## Pressure required for a target lattice parameter a in Mg2SeS (P3m1)

The aim is to find the pressure at which the lattice parameter a of Mg2SeS (P3m1) reaches 4.076 Å, within 0.004 Å. This is determined from PET-OMAD-S calculations in UPET. Results can be obtained for 0, 1, 2 and 4 GPa, and for no setting in between or beyond.

A first run at 0 GPa yields 4.120 Å. The last result is too high. Given that pressure usually shortens the lattice parameters, the search moves to 1 GPa. This setting yields 4.096 Å. From a straight line through the two latest points, the target lies at about 1.8 GPa. At 2 GPa, the nearest setting, the result is 4.074 Å. This meets the target within the tolerance. The search ends after three runs.